### Finding a crystal with a given volume per atom among crystals of space group P-3m1

Among 13 crystals of space group P-3m1, which one has a volume per atom close to 13.7 Å³? We accept anything within 0.4 Å³. Each run is a PBE calculation in VASP 6.6.1. For each candidate, the mean atomic mass is already known. Here it is:

```
candidate    mean atomic mass (u)
V2Ga3Cd9                       94
Gd8SeS3O8                      78
Ti4Al2CN                       34
PtRu4                         120
Ta2Co9W                        90
Lu2ScZn9                       82
ZrNbFe4                        68
Ni2SeS                         57
MgAl2C2                        20
Al6Co2CuIr3                    77
InTe2                         123
TiNb2MoN4                      48
Hf2CrN3                        75
```

We can lean on earlier results for crystals of space group P-3m1. In those, the volume per atom is mostly larger where the mean atomic mass is higher. So we pick candidates with that in mind. The search begins with InTe2. Its volume per atom is 31.1 Å³. That is too high. So we want a crystal whose mean atomic mass is lower. We take Ti4Al2CN, with a mean atomic mass of 34 u. It gives 13.6 Å³. This is close enough to 13.7 Å³. So this crystal is the one we wanted.